Target: a volume per atom of 13.1 Å³, within 0.5 Å³, among 11 crystals of three elements. Each candidate is calculated in turn with SevenNet-0 in SevenNet.

For all candidates, the mean atomic mass is known beforehand:

| candidate | structure | mean atomic mass (u) |
|---|---|---|
| NiPdSi | P3m1 | 64.40 |
| Er2Al3Cu | R-3m | 79.84 |
| ScCuS2 | R-3m | 43.16 |
| Hf2CN4 | P-3m1 | 60.72 |
| Sc4HgPb | P-6m2 | 97.94 |
| MgGeO3 | C2/c | 28.99 |
| MgIn2O4 | spinel | 45.42 |
| V6SnPb | Pm-3 | 78.95 |
| Ga2Pt8Te | P4/mmm | 166.15 |
| MgCo2Si | Heusler | 42.56 |
| Mg4TeSe3 | P3m1 | 57.72 |

Earlier results for crystals of three elements show that those with a higher mean atomic mass mostly have a larger volume per atom, which guides the choice.

The first candidate is Mg4TeSe3, with a volume per atom of 28.7 Å³. This is too high, so a crystal with a lower mean atomic mass is next: MgGeO3, at 28.99 u. It gives 11.3 Å³. Linear estimation from the last two results suggests a mean atomic mass near 31.96 u. Among the remaining crystals, MgCo2Si with 42.56 u is closest and gives 11.6 Å³. Since the value falls short of the target, MgIn2O4 follows, with a higher mean atomic mass (45.42 u) and a result of 13.3 Å³. The result is within tolerance, and the search ends with this crystal after four runs.